Using r2SCAN in VASP 6.6.1, I calculate the effective hole mass of one candidate at a time, looking among 9 crystals that contain nitrogen for a value of 0.851 mₑ within 0.020 mₑ. For each candidate, the minimum direct gap is already known from earlier calculations:

```
candidate          minimum direct gap (eV)
Sc4AlIn2N7 (I4mm)                      0.6
Al4Ga3InN8 (Cm)                        2.6
Sc2GaN3 (Immm)                         2.1
Sc2AlIn2N5 (R-3m)                      2.3
InB2PN2 (P3m1)                         0.6
Y2Sc2GaN5 (R3m)                        1.6
ScInN2 (I4_1/amd)                      2.1
YScInN3 (Cm)                           1.7
Li14P2N6O3 (P-3)                       4.6
```

Earlier results for crystals that contain nitrogen show that those with a larger minimum direct gap mostly have a larger effective hole mass. I use this to guide the choice.

I start with Y2Sc2GaN5, which gives 0.576 mₑ.

Too low. I pick ScInN2, with a larger minimum direct gap of 2.1 eV, and get 0.565 mₑ.

For ScInN2, the value went the wrong way, which shows that the minimum direct gap is only part of the picture. Since the value falls short, I move to a larger minimum direct gap and choose Sc2AlIn2N5 (2.3 eV). The result is 0.648 mₑ.

The result is below the target. Next is Al4Ga3InN8, whose minimum direct gap is larger at 2.6 eV. It gives 0.848 mₑ.

This crystal fits the requirement. Search complete.